The task is to find, among 9 crystals of four elements, a crystal whose band gap is 2.34 eV to within 0.10 eV. The band gap is computed with PBEsol in the unnamed plane-wave code, one crystal after another.

Previous calculations have already given the formation energy of all candidates, summarised below.

```json
[
  {"candidate": "ZrHfTi2S8", "structure": "Pm", "formation energy (eV/atom)": -1.42},
  {"candidate": "La2Fe3Ru3Si4", "structure": "P2/m", "formation energy (eV/atom)": -0.58},
  {"candidate": "Mg3Cu3SeS5", "structure": "P3m1", "formation energy (eV/atom)": -0.72},
  {"candidate": "Ru2Ge3SnO9", "structure": "P4/mmm", "formation energy (eV/atom)": -0.78},
  {"candidate": "HfW2SnS8", "structure": "C2/m", "formation energy (eV/atom)": -0.77},
  {"candidate": "Ca2MgTeO6", "structure": "Fm-3m", "formation energy (eV/atom)": -2.30},
  {"candidate": "AlGa3As2P2", "structure": "Cm", "formation energy (eV/atom)": -0.40},
  {"candidate": "ZrGePb2O6", "structure": "Amm2", "formation energy (eV/atom)": -1.99},
  {"candidate": "Sr2ZnMoO6", "structure": "I4/m", "formation energy (eV/atom)": -2.43}
]
```

What we know from crystals of four elements is that a higher formation energy tends to come with a smaller band gap. The choice of candidates follows from this.

The first candidate is La2Fe3Ru3Si4, and its band gap comes out as 0.00 eV. As the value falls short of the target, the next candidate is chosen with a lower formation energy. This is ZrGePb2O6 (-1.99 eV/atom), which yields 2.40 eV. That makes it the crystal we set out to find.